For HfSnO4 (I4_1/a), the pressure is to be found at which the effective hole mass equals 1.93 mₑ within 0.01 mₑ. Runs are made with PBEsol in GPAW. The available settings are restricted to 0, 4, 8 and 12 GPa.

The search is begun at 0 GPa, where 2.05 mₑ is found.

At the outermost setting used in the first run, the value came out too high, which leaves only the settings on one side. Of these, 4 GPa is taken next and gives 1.94 mₑ. With 1.94 mₑ at 4 GPa, the result lies within the tolerance, and the search ends after two runs.